Among 16 films that contain aluminium, we look for an electron affinity of 4.59 eV, within 0.05 eV. Calculations with PBEsol+D3 in SIESTA test the candidates one after another. The geometry was not relaxed here. That step used PBE beforehand. We start from earlier calculations. They give the following band gap for the candidates.

```
candidate         crystal structure    film  band gap (eV)
AlInAsP(11-20)                  R3m   4.1 Å          1.968
AlGa4Sb5(11-20)                 R3m   4.4 Å          1.110
LaAlO3(100)                  I4/mcm  10.8 Å          3.663
InAlN2(11-20)                  P3m1   5.0 Å          0.684
AlSb(110)               zinc blende  11.0 Å          0.528
AlGa5N6(10-10)                 P31m  14.4 Å          1.988
AlIn2As2P(11-20)               P3m1   6.3 Å          0.549
AlGaO3(11-20)                   R3c   7.4 Å          2.088
GaAlSb2(11-20)                  R3m   8.8 Å          0.744
Al2InSb3(11-20)                P3m1   6.7 Å          0.168
AlN(110)                zinc blende   7.8 Å          2.281
AlIn2P3(11-20)                 P3m1   4.1 Å          2.015
AlAs(110)               zinc blende  10.1 Å          0.767
AlGa2AsP2(11-20)               P3m1   4.0 Å          1.927
Al2O3(001)                     C2/m  11.0 Å          2.643
AlGa2SbAs2(010)                  Cm   4.2 Å          1.545
```

For films that contain aluminium, earlier results help. When the band gap is larger, the electron affinity is mostly smaller. The choice follows this trend.

Candidate one is AlAs(110). Its calculated electron affinity is 4.51 eV. Too low. We move to a smaller band gap and pick InAlN2(11-20) (0.684 eV). The result is 4.38 eV. For InAlN2(11-20), the value went the wrong way. So band gap alone does not decide the result. We continue. With the last result too low, AlSb(110) follows (band gap 0.528 eV, which is smaller), and it gives 4.20 eV. AlSb(110) did not follow the trend. Its result lies further from the target. Clearly band gap is only part of the picture. The search goes on. To bring the value up, we choose a smaller band gap. Al2InSb3(11-20) has 0.168 eV and gives 4.58 eV. That is close enough to 4.59 eV. The search ends after four runs.